Which biaxial strain in the (0001) plane gives Ge2Sb2Te5 (P-3m1) a band gap of 0.239 eV, allowing 0.003 eV? The answer comes from calculations with rSCAN, run in GPAW. The crystal structures had been relaxed with rev-vdW-DF2 before these calculations. Runs can only be done at -1.6, -0.8, 0, +0.8 and +1.6 %. Nothing in between is available.

The search begins at -1.6 %, with a result of 0.145 eV. Run 1 was at an end of the available range. The value was too low. The search continues on the one remaining side. Setting 0 % gives 0.220 eV. The last step went the right way but not far enough, so the next run is at +1.6 %. It gives 0.238 eV. This lies within the tolerance, and the search ends.